### AlBPN (P3m1): setting the lattice parameter c by share of Al replaced by Ga

The question is which share of Al replaced by Ga brings the lattice parameter c of AlBPN (P3m1) to 5.4171 Å, within 0.0040 Å. Calculations with revPBE in GPAW answer it. Runs are possible only at 0, 33.3, 66.7 and 100 %.

The search starts at 100 %. The result is 5.4406 Å.

The first setting lay at the edge of the range. The resulting value was too high. The search could only continue in one direction. It continued with 33.3 %. The value there is 5.3886 Å.

The linear estimate from the last two runs is about 70 %. The closest setting on offer is 66.7 %. The result is 5.4167 Å.

This matches the target within the tolerance. The search ends here.

Below is the full list of runs, from first to last.

| share replaced (%) | c (Å) |
|---|---|
| 100 | 5.4406 |
| 33.3 | 5.3886 |
| 66.7 | 5.4167 |